### Determination of the share of As replaced by P that yields a prescribed band gap in Ga4InAs5 (I-4)

At which share of As replaced by P does the band gap of Ga4InAs5 (I-4) come to 1.5 eV, within 0.1 eV? This is determined below with PBEsol in VASP. The settings considered here are restricted to 0, 20, 60, 80 and 100 %.

The search is begun at 0 %, where 0.2 eV is found. The first calculation used the setting at one end of the range and gave a value below the target. The search was accordingly restricted to the remaining side, where 20 % yielded 0.5 eV. From a straight line through the two most recent results, the target is expected at about 87 %. The run is made at 80 %, the nearest available setting, and gives 1.2 eV. Since the target was approached but not reached, the setting is moved further, to 100 %, resulting in 1.5 eV. The result is therefore sufficiently close to the target of 1.5 eV, and no further runs were needed.